# Searching over pressure for a target lattice parameter a in Li2Te (antifluorite)

Our question: at what pressure does the lattice parameter a of Li2Te (antifluorite) reach 6.357 Å, within 0.008 Å? We answer it with PET-OMat-S calculations in UPET. We can only run the calculation at a fixed set of settings. These are 0, 0.5, 1 and 2 GPa.

We start at 0 GPa. The result is 6.511 Å. We are too high at the moment. Recall that pressure usually shortens the lattice parameters. This points us to 0.5 GPa, which gives 6.468 Å. Fit a straight line to the last two points. The target falls at roughly 1.79 GPa. So we run at 2 GPa, the nearest setting. We get 6.360 Å. This is within the tolerance, and the search ends. In total we made three runs.

For reference, the next table repeats each run from the text above, in the sequence in which the runs were carried out.

| pressure (GPa) | a (Å) |
|---|---|
| 0 | 6.511 |
| 0.5 | 6.468 |
| 2 | 6.360 |